This part searches for a value of the share of Ga replaced by Al that brings the transverse speed of sound of Ga3BP3N (Amm2) to 2.90 km/s. Results within 0.07 km/s count as a match. The method is MACE-MPA-0, and the program is MACE. Runs are possible only at the following settings: 0, 33.3, 66.7 and 100 %.

A first run is made at 66.7 %. It gives 3.60 km/s. So far the value is too high. A single run cannot show the direction. The next run is at 100 %. It gives 4.25 km/s.

A straight line through the last two runs reaches the target at about 31 %. The nearest available setting is 33.3 %. It gives 3.25 km/s. The last two runs define a straight line. This line reaches the target at roughly 10 %. The run at the nearest setting, 0 %, gives 2.92 km/s. This value is close enough to 2.90 km/s. No further runs are needed.

The runs described so far are listed below. The first run is at the top.

| share replaced (%) | transverse speed of sound (km/s) |
|---|---|
| 66.7 | 3.60 |
| 100 | 4.25 |
| 33.3 | 3.25 |
| 0 | 2.92 |